# Finding the share of S replaced by Te at which Cs2HgS2 (Pbam) reaches a target lattice parameter a

This section seeks the share of S replaced by Te that brings the lattice parameter a of Cs2HgS2 (Pbam) to 8.10 Å, within 0.04 Å. The calculations are done with PBEsol in GPAW. Within this work, runs are possible at 0, 25, 50, 75 and 100 % and at no other settings.

Starting at 75 %, the calculation gives 8.51 Å.

One run does not reveal in which direction a lower value lies, so a second run is made at 100 %. The result is 8.70 Å.

Linear estimation from the last two runs gives about 21 %. Of the available settings, 25 % lies nearest, and it yields 8.12 Å.

This is within the tolerance, so the search ends here.